# Search over biaxial strain in the (0001) plane for a target volume per atom of InSbSe3 (R3m)

The question is which biaxial strain in the (0001) plane brings the volume per atom of InSbSe3 (R3m) to 27.517 Å³ within 0.040 Å³. It is answered by runs with rVV10 in the unnamed plane-wave code. Results can be obtained at -1.5, -0.75, 0, +0.75 and +1.5 % only.

The first run, at 0 %, gives 27.358 Å³. So far the value is too low. It is known that stretching a crystal usually gives it more volume. This points to +0.75 % as the next setting. The result is 27.532 Å³. The result is close enough to the target. No further runs are needed.